Al2Ga2AsP3 (Cm): the thickness of a film with (010) faces required for a prescribed ionisation energy

The aim was to find the thickness of a film with (010) faces that brings the ionisation energy of Al2Ga2AsP3 (Cm) to 5.568 eV, within a tolerance of 0.008 eV, on the basis of RPBE calculations carried out in GPAW. The geometries were taken from earlier relaxations performed with PBE. Runs can be carried out only at 3.9, 5.9, 7.8 and 9.8 Å, with no intermediate settings.

At 7.8 Å, the initial run returns 5.546 eV. As the value falls short of the target and one run alone gives no indication of direction, we tried 3.9 Å next and obtained 5.744 eV.

With the target bracketed by the runs at 3.9 Å and 7.8 Å, the intermediate setting 5.9 Å was tried next and yields 5.565 eV. The value is within the tolerance, which ends the search.